The goal is a volume per atom of 15.45 Å³ for Ti2SiGe3 (C2), within 0.01 Å³. We vary the strain along [001] under uniaxial stress and calculate with r2SCAN in VASP. Calculations are available only at -1, -0.5, 0, +0.5 and +1 %.

The search begins at +0.5 %, with a result of 15.41 Å³. Because stretching a crystal usually gives it more volume, a result that is too low points to +1 %. That setting gives 15.45 Å³. This is within the tolerance of the target, so the search stops.